Target: a band gap of 7.076 eV for ZrHfSi2O8 (I-4m2), within 0.010 eV. The setting varied is biaxial strain in the (001) plane, and the band gap is calculated with HSE06@PBE using GPAW. Prior to the calculations, each structure was relaxed with PBEsol. Only the following settings can be checked: -4.5, -3, -1.5 and 0 %.

Starting at −3 % yields 7.160 eV. Too high. With only one point the direction is unclear, so −1.5 % was tried next, giving 7.076 eV. Since this is within tolerance, the search ends after two runs.